We look for the biaxial strain in the (001) plane at which BaSrRu2O6 (P4/mmm) has a volume per atom of 12.36 Å³. A deviation of up to 0.03 Å³ is accepted. Each run is a SevenNet-l3i5 calculation with SevenNet 0.13.0. Runs are only possible at -4.5, -3, -1.5 and 0 %.

We start at 0 %. The result is 13.03 Å³. So far the result is too high. From physics, stretching a crystal usually gives it more volume. The next setting is chosen on the side this points to. −1.5 % gives 12.82 Å³. From a linear estimate, the target lies at about −4.8 %. We pick −4.5 %, the nearest available setting, and get 12.36 Å³. That is within the tolerance of the target. The search ends here.